Identification of a crystal with a specified band gap among crystals that contain sulfur

This search concerns 13 crystals that contain sulfur, of which one with a band gap within 0.09 eV of 0.72 eV is to be found. Each candidate is evaluated separately in GPAW with local orbitals with LDA. All structures were relaxed beforehand with PBEsol, and these geometries were kept for the present calculations. For guidance, the mean atomic mass of every candidate, known in advance, is tabulated below.

```
candidate          mean atomic mass (u)
Li5PS4Cl2 (Amm2)                     22
MgCdSeS (R3m)                        62
BeCdSeS (R3m)                        58
MgPbSeS (R3m)                        86
MgCd2S3 (P3m1)                       58
MgZnS2 (P3m1)                        38
BeSnS2 (P3m1)                        48
NbS2 (rutile)                        52
Al2In2SeS3 (Pm)                      57
MgGeS3 (R-3)                         39
CoBiS3 (P4mm)                        73
ZnHg2SeS2 (I-4m2)                   102
Mg2Zn3CdS6 (P31m)                    46
```

Earlier results for crystals that contain sulfur show that those with a higher mean atomic mass mostly have a smaller band gap. This is used to guide the choice of candidates.

A first calculation for MgCdSeS gave a band gap of 1.44 eV.

Since the value was above the target, MgPbSeS was tried next, with a higher mean atomic mass of 86 u. The result was 0.71 eV.

This crystal reproduces 0.72 eV within the tolerance and is therefore the one that was looked for.